Problem: determine the biaxial strain in the (001) plane that gives Ge2SiN4 (I-42d) a density of 5.174 g/cm³ ± 0.009 g/cm³. Method: PBEsol, as run in Quantum ESPRESSO. The setting can take only the values -2, -1, 0, +1 and +2 %, and each run uses one of these.

Starting at 0 %, the calculation gives 5.077 g/cm³. Result so far: too low. Physical basis for the next step: stretching a crystal usually lowers its density. Next setting: -1 %, giving 5.123 g/cm³. A straight line through the last two points puts the target near -2.1 %. We run at -2 %, the nearest available setting, and obtain 5.169 g/cm³. The target is reached within the tolerance after three runs, and the search ends here.